A refractive index to order: choosing from crystals of space group R3m that contain sulfur

Which of 10 crystals of space group R3m that contain sulfur has a refractive index of 2.33, within 0.02? I calculated the refractive index with r2SCAN in the unnamed code, one candidate at a time.

For each candidate, the minimum direct gap is known from earlier calculations. Here are the values.

```
candidate   minimum direct gap (eV)
Zn4CdSe2S3                      1.8
LiCSN                           5.3
ZnBe3SeS3                       3.3
Zn3Cd2SeS4                      1.7
ZnAlAsS                         1.8
ZnS                             2.7
CuCSN                           2.8
ZnBeS2                          3.9
AgCSN                           3.0
Be3CdSeS3                       1.5
```

For crystals of space group R3m that contain sulfur, earlier results show a clear tendency: a larger minimum direct gap mostly comes with a lower refractive index. I let this guide the choice. The first candidate is Zn4CdSe2S3, and its refractive index comes out as 2.41. That is too high, so next comes a crystal with a larger minimum direct gap: ZnS, with 2.7 eV. It gives 2.33. So this is the crystal the search was meant to find.